# Setting the volume per atom of AlGaInN3 (Cc) by means of strain along [010] under uniaxial stress

Runs with PBE in VASP 6.6.1 are used to find the strain along [010] under uniaxial stress at which AlGaInN3 (Cc) reaches a volume per atom of 12.640 Å³. A deviation of up to 0.007 Å³ is accepted. Calculations are available only at -0.8, 0, +0.8 and +1.6 %.

At +1.6 %, the first run gives 12.691 Å³.

A result that is too high calls for a change of setting. The change is chosen because stretching a crystal usually gives it more volume. +0.8 % is taken next. It yields 12.641 Å³.

The result matches the target of 12.640 Å³ within the tolerance. No further run is needed.